# Finding the biaxial strain in the (111) plane that gives CdS (zinc blende) the wanted phonon-limited hole mobility at 300 K in the strained plane

We want the biaxial strain in the (111) plane at which CdS (zinc blende) has a phonon-limited hole mobility at 300 K in the strained plane of 21.43 cm²/(V s), within 0.40 cm²/(V s). The calculations for this are done with PBEsol in Quantum ESPRESSO 7.5. For the mobility, the bands were fitted to HSE06 in VASP, and the electron–phonon couplings come from a GGA in Quantum ESPRESSO. The available settings are -1, 0, +1 and +2 %, and runs can only be done at these values.

At 0 %, the first calculation gives 29.57 cm²/(V s). This value is above the target. With only one run, we cannot yet tell which direction helps, so we try +2 % next and get 20.21 cm²/(V s). The target lies between the results at 0 % and +2 %, so the next run is at +1 %, which lies between them. It gives 21.18 cm²/(V s). That is close enough to the target of 21.43 cm²/(V s), so the search stops here after three runs.